We are looking for a crystal among 11 crystals that contain hafnium whose volume per atom is 19.705 Å³, to within 0.400 Å³. Each candidate is calculated with PET-OMAD-S in UPET, one after the other. For each candidate we already know the mean atomic mass, as shown below.

```
candidate  structure  mean atomic mass (u)
ZrHfTi2O8       P422                  41.1
HfTa2NbC4       P2/m                  85.2
ScHfSi      P6_3/mmc                  83.8
HfWSi2        P4/mmm                 104.6
ScHfN2        P4/mmm                  62.9
HfNb3Si4        Pmmn                  71.2
ZrHfIn2       P2_1/m                 124.8
ZrHfO4          Cmmm                  55.6
HfNb2VN4        P2/m                  58.9
Hf3Nb2C5        R-3m                  78.1
Hf3Ge          Pm-3n                 152.0
```

Earlier results for crystals that contain hafnium show that those with a higher mean atomic mass mostly have a larger volume per atom. We use this to guide the choice of candidates.

1. We started with Hf3Nb2C5, which gives 11.687 Å³.
2. The target lies higher, so we went to a crystal with a higher mean atomic mass: Hf3Ge, at 152.0 u, which gives 19.436 Å³.

This crystal meets the target within the tolerance, so no further candidates were needed after two runs.